### Searching sulfur-doped crystals for a given change in volume per atom

The aim is to find, among 10 sulfur-doped crystals, a crystal whose change in volume per atom is 1.658 %, to within 0.200 %. Candidates are calculated one after the other using HSE06 in the unnamed code.

From earlier calculations, the candidates have the following values of distance to the site's neighbours.

```
candidate    crystal structure                     defect  mean distance to neighbours (Å)
TaBiO4                     P-1  S-doped, cell of 24 atoms                           2.4592
In7Sb2As5                 C2/m  S-doped, cell of 28 atoms                           2.8371
SrTiO3                  I4/mcm  S-doped, cell of 40 atoms                           2.2942
Ca2CuO3                   Immm  S-doped, cell of 30 atoms                           2.1870
VO2                   P4_2/mnm  S-doped, cell of 24 atoms                           2.3983
Ba3SiO5                 I4/mcm  S-doped, cell of 36 atoms                           2.1092
Ga2In5As5P2                R3m  S-doped, cell of 42 atoms                           2.6071
AuO                     P2_1/c  S-doped, cell of 32 atoms                           2.2514
TiC                  rock salt  S-doped, cell of 54 atoms                           2.3049
Ba3SrTa2O9              P6_3/m  S-doped, cell of 30 atoms                           2.6641
```

Among sulfur-doped crystals, a larger distance to the site's neighbours has mostly gone with a smaller change in volume per atom in earlier results. That is a useful guide for picking the next candidate. A first calculation for S-doped SrTiO3 yields a change in volume per atom of 3.330 %. That is above the target. Next comes S-doped VO2, with a larger distance to the site's neighbours of 2.3983 Å, and it gives 14.369 %. Against the rule of thumb, S-doped VO2 ends up further from the target. Clearly the distance to the site's neighbours is not the only thing that matters here, so the search continues. Since the result is above the target, a crystal with a larger distance to the site's neighbours comes next. S-doped In7Sb2As5, at 2.8371 Å, gives -1.550 %. From a straight line through the last two points, the target corresponds to a distance to the site's neighbours of roughly 2.7487 Å. Among the remaining crystals, S-doped Ba3SrTa2O9 with 2.6641 Å comes closest. It gives 1.668 %. That matches 1.658 % within the tolerance, so this crystal is the one sought, found after four runs.